Problem: at which pressure does the lattice parameter c of Co3Ru2Si10 (R-3m) reach 48.8383 Å, within 0.0300 Å? We answer this with r2SCAN calculations in VASP. Calculations are available only at the following settings: 0, 2.5, 5 and 10 GPa.

Starting at 0 GPa, the calculation yields 49.5216 Å. The value so far is too high. Because pressure usually shortens the lattice parameters, the next setting should lie on the side this indicates, so we try 2.5 GPa. It gives 49.3368 Å. Drawing a straight line through the last two points gives an estimate of about 9.2 GPa. We run the nearest setting, 10 GPa, and get 48.8369 Å. We have reached the target of 48.8383 Å within the tolerance, so we stop.